There are 9 point defects in crystals that contain titanium to choose from. The aim is a substitution energy of 6.906 eV, within 0.300 eV. Candidates are calculated one after the other with r2SCAN+D3(BJ)-ATM in the unnamed code.

The change in volume per atom of every candidate is known from earlier calculations. It is shown below.

```
candidate	crystal structure	defect	change in volume (%)
TiZnO3	R-3	Ag-doped, cell of 40 atoms	1.696
Hf3TiO8	P-43m	Sb-doped, cell of 48 atoms	1.279
TiSe2	CdI2 type	Au-doped, cell of 27 atoms	0.465
Ti2GaC	P6_3/mmc	N-doped, cell of 32 atoms	-0.679
ZrTiSe2S2	P3m1	Br-doped, cell of 24 atoms	1.659
TiN	rock salt	Ba-doped, cell of 54 atoms	4.082
TiTaCN	R3m	Bi-doped, cell of 28 atoms	3.692
TiAl3	Cu3Au type	Zr-doped, cell of 32 atoms	1.324
TiB2	P6/mmm	V-doped, cell of 24 atoms	-1.190
```

Earlier results for point defects in crystals that contain titanium show a pattern. Those with a larger change in volume per atom mostly have a higher substitution energy. This guides our choice among them. We start with Br-doped ZrTiSe2S2. The calculation gives -0.203 eV. The value is too low. We therefore choose a crystal with a larger change in volume per atom. That crystal is Ba-doped TiN, with 4.082 %. It gives 8.871 eV. A linear estimate from the last two results points to a change in volume per atom of about 3.557 %. The closest remaining candidate is Bi-doped TiTaCN, with 3.692 %. Its result is 7.550 eV. The value is too high. We therefore choose a crystal with a smaller change in volume per atom. That crystal is Ag-doped TiZnO3, with 1.696 %. It gives 4.040 eV. The guiding rule and the results so far point to a change in volume per atom between 1.696 % and 3.692 %. Among the untried candidates, none falls in this interval. The search therefore ends here. Of all the results, Bi-doped TiTaCN's value of 7.550 eV came closest.